We look for a quasiparticle mass enhancement of 1.6, within 0.1, among 13 crystals that contain boron. Each candidate gets its own PBEsol+DMFT calculation in w2dynamics. All structures come from an earlier relaxation with PBEsol. The DMFT results are for the paramagnetic state at 600 K. Below are the candidates with their maximum instantaneous d-shell moment, taken from earlier calculations.

```
candidate  structure  max. instantaneous moment of a d shell (μB)
MnFeB         P4/mbm                                          2.0
CrB2          P6/mmm                                          2.0
MnFeB         P4/nbm                                          2.0
Fe6Si2B        P-62m                                          2.1
FeCo3B4           Pm                                          1.8
VB              Cmcm                                          1.8
Co5B2           C2/c                                          1.5
Fe2B          I4/mcm                                          1.9
Fe6Ge2B        P-62m                                          2.2
Mn3B4           Immm                                          2.2
Fe6SiGeB         P-6                                          2.1
MnB         I4_1/amd                                          2.1
MnB             Cmcm                                          2.1
```

Earlier work on crystals that contain boron links maximum instantaneous d-shell moment to quasiparticle mass enhancement. A larger maximum instantaneous d-shell moment mostly comes with a larger quasiparticle mass enhancement. The choice of candidates follows this.

We start with MnFeB (P4/mbm), which gives 1.8. Since the result is too high, the next choice is Fe2B, with a smaller maximum instantaneous d-shell moment of 1.9 μB. The calculation gives 2.1. Contrary to the rule of thumb, Fe2B moved the result away from the target. The maximum instantaneous d-shell moment does not account for everything. More candidates follow. Since the result is too high, the next choice is FeCo3B4, with a smaller maximum instantaneous d-shell moment of 1.8 μB. The calculation gives 1.6. This crystal is the one we were looking for. The search ends after three runs.